Calculations with PBE in VASP 6.6.1 search 12 crystals that contain oxygen for an elastic constant C11 of 170.10 GPa, within 7.00 GPa. One candidate is calculated at a time.

The table lists the candidates with their formation energy. The values come from earlier calculations.

```
candidate         structure  formation energy (eV/atom)
GaBiO3             P6_3/mmc                     -1.4317
Ti2SnPbO6              P4mm                     -2.3295
TiPbSeO2             P4/mmm                     -1.5986
LuSc2AlO6                R3                     -3.3418
LaYAl2O6             P4/mmm                     -3.2561
RbNaTa2O6            P4/mmm                     -2.6142
Be3HgO4               I-42m                     -1.8543
SiSb2O7              P6_3/m                     -1.4987
Ba2ZrPbO6             Fm-3m                     -2.4950
HfPbO3     cubic perovskite                     -2.5574
LaYAlGaO6                R3                     -2.9758
Ba2SnO4              I4/mmm                     -2.3298
```

The search was guided by earlier results for crystals that contain oxygen. In these, the elastic constant C11 is mostly lower where the formation energy is higher.

The search begins with LuSc2AlO6, which gives 312.74 GPa. The result is too high. The next crystal, Ti2SnPbO6, has a higher formation energy of -2.3295 eV/atom. It yields 208.99 GPa. By a linear estimate, the target lies at a formation energy of about -1.9500 eV/atom. The nearest candidate left is Be3HgO4 (-1.8543 eV/atom). It gives 254.21 GPa. The result for Be3HgO4 moved away from the target. This goes against the rule of thumb. The formation energy is not all that counts. The search continues. Since the value is too high, the next candidate should have a higher formation energy. We take GaBiO3 (-1.4317 eV/atom) and find 170.00 GPa. This crystal is therefore the one sought.